To find a crystal with a change in volume per atom of 4.02 % within 0.20 % among 11 silver-doped crystals, candidates are calculated one after another with PBE in VASP 6.6.1.

For each candidate, the distance to the site's neighbours is known from earlier calculations and appears in the following table.

| candidate | crystal structure | defect | mean distance to neighbours (Å) |
|---|---|---|---|
| CoSi2 | fluorite | Ag-doped, cell of 24 atoms | 2.5258 |
| SrAuSi3 | I4mm | Ag-doped, cell of 25 atoms | 2.5760 |
| LuInCu2 | Heusler | Ag-doped, cell of 32 atoms | 2.8159 |
| NaLiPt4 | F-43m | Ag-doped, cell of 24 atoms | 3.1076 |
| PtIr3 | Cmmm | Ag-doped, cell of 32 atoms | 2.7766 |
| Al2CdTe4 | I4_1/amd | Ag-doped, cell of 28 atoms | 2.7800 |
| MgF2 | rutile | Ag-doped, +1.5% biaxial strain in the (001) plane, cell of 24 atoms | 2.2214 |
| TaAl5CuW | P4/mmm | Ag-doped, cell of 32 atoms | 2.8196 |
| MgZnGe2O6 | R3 | Ag-doped, cell of 40 atoms | 2.2645 |
| SnSiO4 | Cmmm | Ag-doped, cell of 24 atoms | 2.1073 |
| SiGeO4 | Cmmm | Ag-doped, cell of 24 atoms | 2.0364 |

Among silver-doped crystals, a larger distance to the site's neighbours mostly goes with a smaller change in volume per atom, according to earlier results. The search uses this trend to pick the next candidate.

The search opens with Ag-doped TaAl5CuW, at 1.29 %.

Since the result falls short of the target, the next choice is Ag-doped CoSi2, whose distance to the site's neighbours of 2.5258 Å is smaller. It yields 3.97 %.

This is the crystal sought, and the search ends.